**Searching crystals that contain cobalt for a target net spin moment per atom outside the frozen 4f shells**

This entry looks for a net spin moment per atom outside the frozen 4f shells of 1.57 μB, to within 0.06 μB, among 14 crystals that contain cobalt, calculating one candidate at a time with PBE+U in VASP. Known volumes per atom of the candidates, taken from earlier calculations:

| candidate | structure | volume per atom (Å³) |
|---|---|---|
| CaNdCoO4 | Cmcm | 12.0 |
| LaNdCo2O6 | Pmc2_1 | 12.0 |
| Gd4Tb8Co5Bi | Immm | 25.2 |
| TbCo4Ni3O12 | Im-3 | 9.6 |
| Eu3Dy5Ga3Co | P6_3mc | 26.9 |
| Nd2GdAlCo3 | Cmcm | 20.3 |
| HoCoO3 | Pnma | 10.4 |
| Sm4Co2NiO10 | I4/mmm | 11.5 |
| CaSmCoO4 | Cmc2_1 | 11.9 |
| GdTmCo12P7 | P-6 | 12.0 |
| Gd2DyCo7C2 | P6_3/mmc | 13.0 |
| PrFe4Co3O12 | Im-3 | 10.5 |
| Nd4EuCo10As10 | I4/mmm | 16.9 |
| SrPr2CoO5 | I4/mcm | 14.8 |

For crystals that contain cobalt, past results show a larger volume per atom usually together with a larger net spin moment per atom outside the frozen 4f shells. Candidates are picked accordingly. Starting with CaNdCoO4, the result is 0.00 μB. With the value too low, Gd4Tb8Co5Bi comes next for its larger volume per atom of 25.2 Å³, and it gives 1.57 μB. This is the crystal we were looking for, so the search stops here.